Which of the crystals of space group Imm2 has the band gap we are after?

The task is to find which of 12 crystals of space group Imm2 has a band gap of 0.5 eV, within 0.1 eV. We shall calculate the band gap with HSEsol in VASP 6.6.1, taking one candidate after another. A separate method, PBE, was used to relax the crystal structures before these calculations were run.

The following table gives the mean atomic mass of each candidate. These values are already known.

```
candidate,mean atomic mass (u)
SrAl2PbO6,44.5
SiGe9,68.2
Cs2SnI4Br2,116.9
Al3Sb2As,66.6
ScAlInN3,38.1
AlB2N3,15.1
SrZrAl2O6,32.9
YScAlN3,33.8
ZnCd4Te5,115.3
AlGa2SbAs2,73.0
Si2Ge3Sn,65.5
SrAl2SnO6,35.6
```

Among crystals of space group Imm2, a higher mean atomic mass has mostly gone with a smaller band gap in earlier results, and this helps us decide what to try next.

The first candidate is SrAl2PbO6. Its band gap comes out as 1.3 eV. Too high. Following the rule of thumb, we move to a higher mean atomic mass and try Si2Ge3Sn (65.5 u), which gives 0.6 eV. That is close enough to the target of 0.5 eV, so the search ends with this crystal.